## Search over strain along [110] under uniaxial stress for a target mean nearest-neighbour distance of ZnCu2GeS4 (I-4)

The target was a mean nearest-neighbour distance of 2.2436 Å, within 0.0004 Å, for ZnCu2GeS4 (I-4), to be reached by choosing the strain along [110] under uniaxial stress. The calculations were done with LDA in VASP. No runs were possible at settings other than -3, -2, -1 and 0 %.

At 0 %, the first result was 2.2467 Å. The value so far was too high. Since stretching a crystal usually moves its atoms apart, the next run used −1 %, which gave 2.2435 Å. The result matched the target of 2.2436 Å within the tolerance, and no further runs were made. Interpolating between the runs put exactly 2.2436 Å at about −0.97 %.